### Finding the biaxial strain in its plane that gives LaBr2 (single layer) the wanted film height

This page tracks a search: what biaxial strain in its plane brings the film height of LaBr2 (single layer) to 3.74 Å, to within 0.01 Å? The calculations use PBE in GPAW 26.7.0. We pick the answer from 0, +1, +2 and +4 %, because those are the only settings we can run.

At 0 %, the first calculation yields 3.81 Å. Our first run sits at an extreme setting, and its value comes out too high. Only settings on one side remain, so we try +1 % next, which gives 3.78 Å. A straight line through the last two points meets the target at roughly +2.3 %. At +2 %, the nearest setting, we get 3.74 Å. That is close enough to the target of 3.74 Å, and the search ends.